Here I determine, with PBEsol calculations in VASP 6.6.1, the biaxial strain in the (001) plane at which BP (zinc blende) has a strain normal to the plane of 0.65 % within 0.10 %. Only the settings -3, -1.5, +1.5 and +3 % can be calculated here.

The first run, at -3 %, gives 1.40 %. Because a crystal that is stretched in a plane usually gets thinner across it and the current value is too high, the next setting to try is +1.5 %. It gives -0.70 %. A linear estimate from the last two runs puts the target near -1.4 %, so I run at -1.5 %, the closest available setting. It gives 0.70 %. That is close enough to the target of 0.65 %, and the search ends here.